For TiV3Co4Si4 (Pm), the question is which share of Co replaced by Pd gives a volume per atom of 14.3 Å³, within 0.1 Å³. Calculations with SevenNet-l3i5, run in SevenNet, are used to answer it. The runs were limited to 0, 25, 50, 75 and 100 %, and any answer has to be chosen from among these settings.

The search starts at 50 %, and the value there is 13.3 Å³. The value falls short of the target, but from one run the direction cannot be known. A second run at 25 % gives 12.9 Å³. Since the last step led away from the target, we try the other side, at 75 %, where the value is 13.9 Å³. A straight line through the last two runs reaches the target at about 95 %. The nearest available setting is 100 %, which gives 14.3 Å³. This meets the target within the tolerance, and the search stops after four runs.